### Matching a target maximum zone-centre phonon frequency without LO shift within crystals of space group P-6m2

Which of 14 crystals of space group P-6m2 reaches a maximum zone-centre phonon frequency without LO shift of 642.08 cm⁻¹, within 20.00 cm⁻¹? PET-MAD-S 1.6 calculations in UPET test one candidate at a time.

From earlier calculations, the candidates have the following bulk moduli:

\begin{tabular}{lr}
\hline
candidate & bulk modulus (GPa) \\
\hline
ZnCdSi & 61.4 \\
HfAlN2F & 191.6 \\
Rb4PCl & 13.4 \\
Mg2MoAs2F & 75.7 \\
Sc2AgSnN4 & 152.5 \\
Li2Be2SbAs & 47.5 \\
TaNb6C7 & 227.1 \\
Ga2CuGeN4 & 193.7 \\
Na8Li3InPb4 & 18.5 \\
Sc2TiAgN4 & 158.8 \\
KIn2TlC2 & 48.8 \\
Ca2Y2Bi2C & 47.6 \\
ScCu2IN2 & 112.5 \\
ZnCdPF & 74.2 \\
\hline
\end{tabular}

The choice is guided by earlier results for crystals of space group P-6m2: a higher bulk modulus has mostly come with a higher maximum zone-centre phonon frequency without LO shift.

ZnCdSi comes first. Its maximum zone-centre phonon frequency without LO shift is 308.03 cm⁻¹.

The result is too low. Next comes HfAlN2F, whose bulk modulus is higher (191.6 GPa). It gives 870.65 cm⁻¹.

A straight line through the two latest results reaches the target at a bulk modulus of about 138.7 GPa. Next is Sc2AgSnN4, the closest left at 152.5 GPa, giving 555.99 cm⁻¹.

The linear estimate from the last two results is a bulk modulus of about 163.2 GPa. The closest remaining candidate is Sc2TiAgN4, at 158.8 GPa: 629.32 cm⁻¹.

This crystal fits the target, so the search stops here.